At which biaxial strain in the (0001) plane does the band gap of LaCo3B4O12 (R32) come to 0.61 eV, within 0.01 eV? This is determined here with PBEsol calculations carried out in GPAW. Only the settings 0, +1, +2 and +3 % are available for the runs.

As a starting point, a run at 0 % yields 0.69 eV.

The search began at one of the two extreme settings, and the value obtained there was too high. This leaves only the settings on a single side as options, and +2 % was run next. It gave 0.58 eV.

The last two runs define a straight line that crosses the target at about +1.5 %. Of the available settings, +1 % is closest, and it yields 0.63 eV.

The target of 0.61 eV lies between the results for +1 % and +2 %, which are neighbouring settings, yet neither result falls within the tolerance. The closest is +1 %, with 0.63 eV. A straight line between the two results reaches the target at about +1.4 %.